Selecting a crystal by mean nearest-neighbour distance among crystals of two elements

Here, 10 crystals of two elements are candidates, and the task is to find one whose mean nearest-neighbour distance is 2.5639 Å, within 0.0500 Å. Mean nearest-neighbour distance is calculated for each in turn with r2SCAN+rVV10 in VASP.

Known values of mean atomic mass for all candidates are as follows.

```
candidate             mean atomic mass (u)
Se2C (Pbcn)                           56.7
WSi2 (P6_222)                         80.0
Sn3C (P3m1)                           92.0
PbO (zinc blende)                    111.6
Hg2Sn (antifluorite)                 173.3
PbS (rock salt)                      119.6
Cu2O (Pn-3m)                          47.7
Ag2O (antifluorite)                   77.2
GeH2 (P2_12_12_1)                     24.9
ZrIr3 (Cu3Au type)                   167.0
```

In earlier results for crystals of two elements, crystals with a higher mean atomic mass mostly show a larger mean nearest-neighbour distance, and the candidates are chosen accordingly.

1. First, ZrIr3 is calculated, giving 2.7948 Å.
2. PbS follows, as its mean atomic mass of 119.6 u is lower and the last result was too high. The result is 2.9656 Å.
3. Contrary to the rule of thumb, the value for PbS is further from the target, so more than mean atomic mass matters. The search proceeds. WSi2 follows, as its mean atomic mass of 80.0 u is lower and the last result was too high. The result is 2.5600 Å.

The search is complete, since this crystal's result is within the tolerance.